The task is to find the biaxial strain in the (111) plane at which CaO (rock salt) has a mean nearest-neighbour distance of 2.3885 Å. A result within 0.0020 Å counts. We use r2SCAN+D3(BJ)-ATM in the unnamed code. We can only run the calculation at a fixed set of settings. These are -1.6, -0.8, 0, +0.8 and +1.6 %.

The first run is at +0.8 %. It gives 2.3985 Å. We are too high at the moment. Recall that stretching a crystal usually moves its atoms apart. This points us to −0.8 %, which gives 2.3806 Å. A linear estimate from the last two runs puts the target near −0.09 %. We take the closest setting we have, 0 %. The result is 2.3895 Å. This is within the tolerance, and the search ends. In total we made three runs.